### Finding a crystal with a chosen volume per atom among crystals of three elements

Here we search among crystals. There are 12 crystals of three elements to choose from. We want a volume per atom of 9.13 Å³ (within 0.60 Å³). Each calculation uses the unnamed code with PBEsol and covers one candidate.

The mean atomic mass needs no new calculation. Here are the known values for all candidates.

| candidate | mean atomic mass (u) |
|---|---|
| Ni3PtGe4 (Pm) | 82.7 |
| NbCrN2 (Fd-3m) | 43.2 |
| Nb3CrS6 (P6_322) | 52.3 |
| Cd4Sn3Pb (I-42m) | 126.6 |
| Al3Co2Ru (P4/mmm) | 50.0 |
| In2NiCu (C2/m) | 88.0 |
| RhIrMo6 (Pm-3) | 108.9 |
| Nb5C2N3 (P-6m2) | 53.1 |
| CsGeCl3 (R3m) | 62.4 |
| ScInN2 (Fd-3m) | 46.9 |
| TiAgIr2 (P4/mmm) | 135.0 |
| FeCo3Si2 (Cm) | 48.1 |

Among crystals of three elements, a higher mean atomic mass mostly goes with a larger volume per atom. This guides our choice.

The first candidate is Al3Co2Ru. Its volume per atom comes out at 11.96 Å³. Too high, so the next pick has a lower mean atomic mass. That is NbCrN2, at 43.2 u, and it comes out at 9.49 Å³. This crystal is the one we were looking for.